Which of these 16 crystals of space group R3m has a maximum zone-centre phonon frequency without LO shift of 251.4 cm⁻¹, within 20.0 cm⁻¹? We calculate the maximum zone-centre phonon frequency without LO shift one candidate at a time with rVV10 in the unnamed code. Here is the volume per atom of every candidate, as found in earlier calculations.

```
candidate,volume per atom (Å³)
SnPbTeC,30.75
InSe,30.65
GeSb2Se4,27.25
ReTeS,21.81
In2GeTe4,31.58
WO2,11.70
MoO2,11.54
GaInSe2,28.02
TiS2,19.61
MoTeS,21.96
SnBiSbS4,25.89
ZnSnTeSe,29.65
SnBiSbTe4,34.77
SiSnPbC,20.73
InS,27.24
CrO2,9.77
```

Among crystals of space group R3m, a larger volume per atom has mostly gone with a lower maximum zone-centre phonon frequency without LO shift in earlier results, so that is our guide here.

The search opens with In2GeTe4. Its maximum zone-centre phonon frequency without LO shift is 174.5 cm⁻¹. The value is too low, so we went for GaInSe2, which has a smaller volume per atom of 28.02 Å³. It gives 248.7 cm⁻¹. This is the one we were looking for, found after two runs.